This entry records a search for the biaxial strain in the (0001) plane at which NbN (NiAs type) has an in-plane stress of 13.57 GPa, to within 2.00 GPa. All runs use PET-MAD-S 1.6 in UPET 0.3.1. It should be recorded that runs were possible at -2.4, -1.2, +1.2 and +2.4 % and at no other settings.

At -1.2 %, the result was -7.87 GPa. The present result is too low, and because more stretching needs more tensile stress, the appropriate side of the range is clear. The next run, at +2.4 %, returned 14.21 GPa. This result falls within the accepted tolerance around the target of 13.57 GPa. No further setting was tested. Interpolation between the runs places exactly 13.57 GPa near +2.30 %.